At which pressure does the volume per atom of LaYCo2Si2 (P4mm) reach 19.11 Å³, within 0.09 Å³? Calculations with PET-OMat-S in UPET answer this. The settings open to calculation are 0, 2, 4 and 6 GPa, and no others.

Starting at 4 GPa gives 17.73 Å³. The value so far is too low. Since pressure lowers the volume per atom, the next run uses 0 GPa, which gives 19.10 Å³. This meets the target within the tolerance. The search ends after two runs.